### Finding the share of Bi replaced by Sb that gives Li2AgBi (F-43m) the wanted density

This search concerns Li2AgBi (F-43m). We want the share of Bi replaced by Sb at which its density is 6.5 g/cm³, within 0.1 g/cm³. All runs use PBEsol in the unnamed code. Pick the setting from this list: 0, 25, 50, 75 and 100 %. Other values cannot be run.

First we calculate at 0 %. This gives 7.2 g/cm³.

The first setting was at the edge of the range. Its result is too high. The remaining settings all lie on one side of it. Next comes 50 %, which gives 6.5 g/cm³. The result is within the tolerance. The search is done.